A search over pressure for the wanted lattice parameter a of Sn2Pb2Se3S (I4/mmm)

The goal is a lattice parameter a of 5.985 Å for Sn2Pb2Se3S (I4/mmm), within 0.003 Å. We look for the pressure that gives it. The runs use r2SCAN in VASP 6.6.1. The catch is that runs exist for 0, 0.5, 1, 1.5 and 2 GPa and for nothing in between.

The first run is at 0 GPa. It gives 6.051 Å. Right now we are too high. From physics, pressure usually shortens the lattice parameters. So the next run should use 0.5 GPa. That run gives 6.033 Å. A linear estimate from the last two points puts the target near 1.83 GPa. We run at 2 GPa, the closest available setting. That gives 5.983 Å. That is close enough to the target. The search took three runs.